Which of 10 crystals that contain magnesium has a band gap of 1.30 eV, within 0.20 eV? We calculate the band gap one candidate at a time with PBEsol in Quantum ESPRESSO 7.5. All crystal structures had been relaxed with r2SCAN before these calculations.

Each candidate's mean atomic mass is given here:

| candidate | structure | mean atomic mass (u) |
|---|---|---|
| Sr2CaMgC4O12 | Pm | 24.0 |
| MgZnIN | R3m | 57.6 |
| Mg5HgO6 | P4/mmm | 34.8 |
| YMg2NbO6 | Cc | 32.6 |
| MgF2 | fluorite | 20.8 |
| MgAl2In2CdS8 | Imm2 | 48.3 |
| Mg5CdO6 | P4/mmm | 27.5 |
| MgSiSnO5 | Amm2 | 31.4 |
| Mg3HgSe2S2 | Cm | 61.9 |
| MgV2O6 | Fm-3m | 24.7 |

Among crystals that contain magnesium, mean atomic mass and band gap mostly move in opposite directions: a higher mean atomic mass tends to mean a smaller band gap. This guides our choice.

For Mg5HgO6, the first candidate, the band gap is 0.00 eV. Since the result is too low, the next candidate has a lower mean atomic mass: Mg5CdO6, at 27.5 u, giving 1.35 eV. The result meets the target of 1.30 eV, so this is our crystal.